## A step-by-step screen of crystals of space group I-4 for a wanted density

In this example we have 12 crystals of space group I-4 and want to find one whose density is 2.08 g/cm³, within 0.20 g/cm³. The density is calculated for one candidate at a time, using r2SCAN in the unnamed plane-wave code.

We already know the mean atomic mass for all candidates, and it is listed below.

```
candidate    mean atomic mass (u)
Li2InBS4                       33
SiGeO4                         27
CuAgHgSnSe4                   101
GaCuHg2Se4                    106
ZnSnPbSe4                     101
NaInRe2O8                      53
AlPO4                          20
TiZnCuAgS4                     52
BeSeO4                         25
AlAsO4                         28
ZnCdSi2Bi4                    134
MgCu2SnS4                      50
```

Earlier results for crystals of space group I-4 show that those with a higher mean atomic mass mostly have a higher density as well, and we can use this to guide our choice.

A first calculation for Li2InBS4 gives 2.95 g/cm³. The result is too high. Following our rule, we turn to AlPO4, which has a lower mean atomic mass of 20 u, and obtain 2.20 g/cm³. With this result we have found the crystal we were after, and no further calculations are needed. In total, the search for 2.08 g/cm³ took two runs.